### Which share of Ti replaced by Hf gives the wanted lattice parameter c for ZrTi3N4 (C2/m)

I want the share of Ti replaced by Hf at which the lattice parameter c of ZrTi3N4 (C2/m) reaches 5.5755 Å, within 0.0100 Å. I calculate it with MACE-MPA-0 in MACE. Only 0, 33.3, 66.7 and 100 % can be computed, so I stay with those.

First run, at 0 %: 5.3355 Å. Since the first run sat at an extreme setting and gave too low a value, only one direction is left to search. The next run used 33.3 %. It gave 5.4378 Å. Drawing a straight line through the last two results, I expect the target at about 78 %. At 66.7 %, the nearest setting, the result is 5.5112 Å. The last two points, joined by a straight line, put the target near 96 %. Closest available: 100 %. It gives 5.5811 Å. This is close enough to 5.5755 Å. The search ends after four runs.